Which of 16 crystals of space group P4/mmm has a minimum direct gap of 2.678 eV, within 0.100 eV? We calculated the minimum direct gap for one candidate at a time with rSCAN in GPAW. Relaxation of the structures had been done with r2SCAN ahead of these runs.

Each candidate's mean atomic mass, already known, is given below.

```json
[
  {"candidate": "ZrTiPb2O6", "mean atomic mass (u)": 64.9},
  {"candidate": "LaAl2BiO6", "mean atomic mass (u)": 49.8},
  {"candidate": "Pb2TeSe", "mean atomic mass (u)": 155.2},
  {"candidate": "Pb2TeS", "mean atomic mass (u)": 143.5},
  {"candidate": "ZrTiSn2O6", "mean atomic mass (u)": 47.3},
  {"candidate": "NaTi2BiO6", "mean atomic mass (u)": 42.4},
  {"candidate": "In2ICl", "mean atomic mass (u)": 98.0},
  {"candidate": "ScAl2GaN4", "mean atomic mass (u)": 28.1},
  {"candidate": "HfSnO4", "mean atomic mass (u)": 60.2},
  {"candidate": "LuAl2BiO6", "mean atomic mass (u)": 53.4},
  {"candidate": "K2ICl", "mean atomic mass (u)": 60.1},
  {"candidate": "Tl2ICl", "mean atomic mass (u)": 142.8},
  {"candidate": "ScAl2BiO6", "mean atomic mass (u)": 40.4},
  {"candidate": "SnPb3Te4", "mean atomic mass (u)": 156.3},
  {"candidate": "Ba2ZrHfO6", "mean atomic mass (u)": 64.0},
  {"candidate": "CsPbBr2Cl", "mean atomic mass (u)": 107.1}
]
```

The choice is guided by earlier results for crystals of space group P4/mmm: in these, a higher mean atomic mass usually comes with a smaller minimum direct gap.

The search starts with SnPb3Te4, giving 0.558 eV. Below the target, hence a lower mean atomic mass: CsPbBr2Cl, with 107.1 u, gives 2.005 eV. From the last two runs, a linear estimate points to a mean atomic mass of about 84.2 u. In2ICl, with 98.0 u, is closest among the rest and yields 0.995 eV. For In2ICl the value went the wrong way despite the rule of thumb, which shows that the mean atomic mass does not decide everything. We carried on. Since the value falls short, we chose ScAl2BiO6, with a lower mean atomic mass of 40.4 u, and obtained 2.798 eV. A straight line through the last two results puts the target at a mean atomic mass of about 44.2 u. Of those left, NaTi2BiO6 comes nearest (42.4 u), and it gives 2.736 eV. So this is the one, and the search is complete after five runs.